**Finding the share of Ta replaced by Nb at which TaNO (C2/m) reaches the wanted band gap**

To see where the band gap of TaNO (C2/m) comes to 1.580 eV within 0.030 eV, I varied the share of Ta replaced by Nb and calculated each case with vdW-DF-cx in SIESTA. Any run I do has to be at one of 0, 25, 75 and 100 %, as no other settings are possible.

The first calculation was at 25 %. It came out at 1.960 eV.

The value was above the target. Since a single run doesn't show the direction, I made a second one at 75 %, which gave 1.728 eV.

Still not far enough, so I pushed on to 100 %, which gave 1.589 eV.

Close enough to the target, so I stopped here.